Which of 12 films that contain silicon has a work function of 4.21 eV, within 0.05 eV? We calculated the work function one candidate at a time with PBEsol in the unnamed code.

For each candidate the mean nearest-neighbour distance is already known from earlier calculations:

<table>
<tr><th>candidate</th><th>crystal structure</th><th>film</th><th>mean nearest-neighbour distance (Å)</th></tr>
<tr><td>TaSiGe(001)</td><td>–</td><td>8 Å, Ge at the surface</td><td>2.645</td></tr>
<tr><td>Zr2Ti3Si10(001)</td><td>–</td><td>11 Å, Zr at the surface</td><td>2.537</td></tr>
<tr><td>Co2Pd4Si3(010)</td><td>Amm2</td><td>15.5 Å</td><td>2.333</td></tr>
<tr><td>Pt2SiGe(001)</td><td>P2_1</td><td>16.3 Å</td><td>2.422</td></tr>
<tr><td>TiNiSi(100)</td><td>Pnma</td><td>6.1 Å</td><td>2.331</td></tr>
<tr><td>NiSi(001)</td><td>Pnma</td><td>5.5 Å</td><td>2.227</td></tr>
<tr><td>NiPdSi(010)</td><td>Amm2</td><td>11.2 Å</td><td>2.319</td></tr>
<tr><td>ZrPtSi2(100)</td><td>Pmn2_1</td><td>8.1 Å</td><td>2.526</td></tr>
<tr><td>VCo2WSi2(010)</td><td>Pmc2_1</td><td>6.8 Å</td><td>2.316</td></tr>
<tr><td>CoAuSi2(100)</td><td>Pmn2_1</td><td>7.0 Å</td><td>2.270</td></tr>
<tr><td>CoRuSi2(001)</td><td>P2_1</td><td>13.7 Å</td><td>2.323</td></tr>
<tr><td>Ti2MoSi6(001)</td><td>C222</td><td>6.5 Å</td><td>2.548</td></tr>
</table>

Since films that contain silicon with a larger mean nearest-neighbour distance have mostly shown a smaller work function in earlier results, the candidates are chosen with this in mind. A first calculation for CoAuSi2(100) yields a work function of 4.82 eV. The result exceeds the target, so the next choice was Pt2SiGe(001), with its larger mean nearest-neighbour distance of 2.422 Å. It gives 4.78 eV. The value is above the target, and the next candidate therefore has a larger mean nearest-neighbour distance. For Ti2MoSi6(001), with 2.548 Å, the result is 3.71 eV. A straight line through the last two results puts the target at a mean nearest-neighbour distance of about 2.489 Å. Of the remaining candidates, ZrPtSi2(100) (2.526 Å) comes nearest, and it gives 4.19 eV. This is within the tolerance, so the crystal sought has been found after four runs.